**Finding the biaxial strain in the (010) plane that gives AlAuS2 (P4/mmm) the wanted volume per atom**

The aim here is to find the biaxial strain in the (010) plane at which the volume per atom of AlAuS2 (P4/mmm) reaches 17.54 Å³, within 0.02 Å³. The calculations use rev-vdW-DF2 in VASP 6.6.1. Calculations were possible only at -1, -0.5, 0, +0.5 and +1 %.

Our first run is at 0 %, and it comes out at 17.49 Å³.

The value so far is too low. Since stretching a crystal usually gives it more volume, the next setting should lie on the side that corrects this, so we try +0.5 %, which gives 17.58 Å³. The settings 0 % and +0.5 % are neighbours, and the target of 17.54 Å³ lies between their results, yet neither result falls within the tolerance. The closer of the two is +0.5 %, with 17.58 Å³. A straight line between the two results reaches 17.54 Å³ at about +0.28 %.